I went looking among 8 crystals of two elements for one with a density of 12.17 g/cm³ (tolerance 0.40 g/cm³), running the unnamed code with PBE on one candidate after another.

I already had the mean atomic mass for all of them:

```
candidate             mean atomic mass (u)
Li3S2 (P6/mmm)                          17
CaB3 (Immm)                             18
NbW2 (P6/mmm)                          154
Sc3Cu (Fm-3m)                           50
Pd2Pt (antifluorite)                   136
SiO3 (Im-3m)                            19
Ni2N (rutile)                           44
GaP (CsCl type)                         50
```

For crystals of two elements, previous results suggest that a higher mean atomic mass tends to mean a higher density, and I picked candidates accordingly.

The first crystal I calculated was NbW2, which gave 14.83 g/cm³. The result exceeded the target, and a candidate with a lower mean atomic mass was chosen, Pd2Pt at 136 u. This gave 12.13 g/cm³. That makes this the crystal I was after, matching 12.17 g/cm³ closely enough.